The strain along [110] under uniaxial stress is to be found at which SiO2 (P4_32_12) has a minimum direct gap of 5.546 eV, within 0.004 eV. Calculations are done with PBE in VASP. Only the settings -2, -1, 0, +1 and +2 % can be used for runs.

The search begins at 0 %, which gives 5.505 eV. The value is too low, and the direction to go is not yet clear. A second run at -2 % gives 5.544 eV. The target is reached within the tolerance, and the search is stopped.